### Setting the transverse strain of MgZnSe2 (Cm) by adjusting the strain along [001] under uniaxial stress

Using GPAW 26.7.0 at the PBEsol level, I search for the strain along [001] under uniaxial stress that brings the transverse strain of MgZnSe2 (Cm) to 0.5 %, with a tolerance of 0.1 %. Only the settings -2.4, -1.2, +1.2 and +2.4 % could be computed, so the answer has to be chosen from among them.

A first calculation at -2.4 % results in 0.8 %. At this point my result was too high. It is known that a crystal that is stretched in one direction usually shrinks across it, so the next setting I chose was +1.2 %, and it yielded -0.4 %.

Following a straight line through the last two runs, the target should lie near -1.5 %. The nearest available setting, -1.2 %, gives 0.4 %. This matches the target of 0.5 % within the tolerance, so I stopped the search after three runs.